Among 11 crystals of three elements, we look for one whose mean nearest-neighbour distance is 2.029 Å, to within 0.040 Å. Each candidate is calculated in turn with PBE+D3(BJ), using CP2K. Before any calculation, we have the mean atomic mass of each candidate, as listed below.

| candidate | structure | mean atomic mass (u) |
|---|---|---|
| Bi5SbTe6 | P3m1 | 161 |
| LiGaO2 | R-3m | 27 |
| SrZn2N2 | P-3m1 | 49 |
| InBAs2 | P-4m2 | 69 |
| Mg4GeBr4 | P-43m | 54 |
| Sn3Se5S | R3 | 87 |
| Al3SbP2 | Imm2 | 44 |
| CdSnO2 | I4mm | 66 |
| Si2Ge3Sn3 | Pmm2 | 79 |
| Hg2PF | R3m | 113 |
| Cs5RbCl6 | P-3m1 | 80 |

Among crystals of three elements, a higher mean atomic mass has mostly gone together with a larger mean nearest-neighbour distance in earlier results, and the search makes use of this.

For Bi5SbTe6, the first candidate, the calculation gives a mean nearest-neighbour distance of 3.107 Å.

This is too high, so the next candidate should have a lower mean atomic mass: CdSnO2, with a mean atomic mass of 66 u. It gives 2.208 Å.

Joining the last two results by a straight line, we expect the target at a mean atomic mass of about 47 u. Among those left, SrZn2N2 (49 u) is nearest and gives 2.233 Å.

Contrary to the rule of thumb, SrZn2N2 lies further from the target. Evidently the mean atomic mass is not the whole story, and we continue. Since the value is too high, the next candidate is LiGaO2, with a lower mean atomic mass of 27 u. Its result is 2.051 Å.

This crystal is therefore the one we were looking for.